**A crystal with the wanted minimum direct gap among films that contain selenium**

Goal: among 12 films that contain selenium, find one with a minimum direct gap of 3.8 eV (tolerance 0.1 eV). Each candidate is calculated separately in VASP 6.6.1 at the r2SCAN level.

From previous calculations, the mean nearest-neighbour distance of each candidate is listed below.

| candidate | crystal structure | film | mean nearest-neighbour distance (Å) |
|---|---|---|---|
| ZnBeCdSe3(11-20) | P3m1 | 5.9 Å | 2.34 |
| Pb2SeS(100) | P4/nmm | 4.3 Å | 2.77 |
| ZrSeO(100) | P4/nmm | 3.6 Å | 2.33 |
| PbSe(110) | rock salt | 11.0 Å | 2.97 |
| Na2Se(110) | antifluorite | 9.7 Å | 2.87 |
| Cd2Pb3Se5(010) | C2/m | 12.0 Å | 2.81 |
| ZnCd2Te2Se(010) | Imm2 | 6.6 Å | 2.64 |
| ZnAlAsSe(11-20) | R3m | 8.0 Å | 2.40 |
| Sn3Te2Se(11-20) | P-3m1 | 8.7 Å | 2.87 |
| MgSe(11-20) | wurtzite | 8.4 Å | 2.51 |
| InCuSe2(110) | I-42d | 6.1 Å | 2.41 |
| GeSe2O6(010) | P2_1/c | 7.0 Å | 1.73 |

Guide for the choice: in earlier results for films that contain selenium, a larger mean nearest-neighbour distance mostly comes with a smaller minimum direct gap. Run 1 is Na2Se(110). Result: 2.7 eV. The result lies below the target. The next candidate therefore has a smaller mean nearest-neighbour distance: MgSe(11-20), at 2.51 Å, which gives 3.5 eV. Drawing a straight line through the two latest points gives a mean nearest-neighbour distance of roughly 2.37 Å. ZnAlAsSe(11-20), with 2.40 Å, is nearest and yields 2.5 eV. The result for ZnAlAsSe(11-20) moved away from the target, against the rule of thumb. So the mean nearest-neighbour distance is not all that counts. To bring the value up, GeSe2O6(010) is chosen (mean nearest-neighbour distance 1.73 Å, smaller). Result: 3.8 eV. Close enough to 3.8 eV, so this crystal is the answer. Stopped after four runs.